**Screening crystals of space group I4/mcm by band gap**

Search among 8 crystals of space group I4/mcm for a band gap of 1.2 eV within 0.2 eV, calculating one candidate at a time with r2SCAN in VASP 6.6.1. Before these runs, each structure was relaxed with PBEsol.

The candidates, with mean atomic mass as already known:

| candidate | mean atomic mass (u) |
|---|---|
| YAlO3 | 33 |
| KInTe2 | 102 |
| Mo5Si3 | 71 |
| Rb3ZnCl5 | 55 |
| ScAlO3 | 24 |
| LaAlO3 | 43 |
| InSe | 97 |
| In2Ni | 96 |

Earlier results for crystals of space group I4/mcm show that those with a higher mean atomic mass mostly have a smaller band gap. This guides the choice.

1. The first candidate, ScAlO3, gives 3.2 eV.
2. To bring the result down, Rb3ZnCl5 was tried, having a higher mean atomic mass of 55 u. It gives 5.1 eV.
3. Against the rule of thumb, Rb3ZnCl5 lies further from the target. Mean atomic mass is not the whole story. Continuing. To bring the result down, KInTe2 was tried, having a higher mean atomic mass of 102 u. It gives 1.3 eV.

This is the crystal sought, found after three runs.